### Search among crystals that contain cadmium for a target band gap

Target: a band gap of 0.917 eV, within 0.200 eV. Candidates: 11 crystals that contain cadmium. Each is calculated in turn with mBJ in VASP. The crystal structures had been relaxed with PBE before these calculations. The table lists the known mean atomic mass of each candidate.

| candidate | structure | mean atomic mass (u) |
|---|---|---|
| Zn6CdO7 | Imm2 | 44 |
| CdHgSeS | P3m1 | 106 |
| ZnCd4Te5 | Imm2 | 115 |
| K2CdSe2O6 | R-3m | 40 |
| Cd3HgTe2Se2 | P3m1 | 119 |
| Cd2SeS | P-4m2 | 84 |
| MgCd3Se4 | P3m1 | 85 |
| ZnCd2Te3 | Cm | 112 |
| MgCdSn2O6 | R3 | 47 |
| Be2Cd3S5 | R3m | 52 |
| RbCd2BO3F2 | R32 | 45 |

Earlier results cover crystals that contain cadmium. Within this group, the band gap is mostly smaller when the mean atomic mass is higher. This trend guides the next choice.

1. Run 1: Be2Cd3S5. Result: 2.831 eV.
2. The last result is too high. A crystal with a higher mean atomic mass is next. This is MgCd3Se4, with a mean atomic mass of 85 u. It gives 2.147 eV.
3. The value lies above the target. So the next candidate should have a higher mean atomic mass. ZnCd2Te3 is chosen, at 112 u. Its result is 1.718 eV.
4. Too high. The next pick is Cd3HgTe2Se2, whose mean atomic mass is higher, at 119 u. It gives 0.730 eV.

This crystal is the one sought. The search ends after four runs.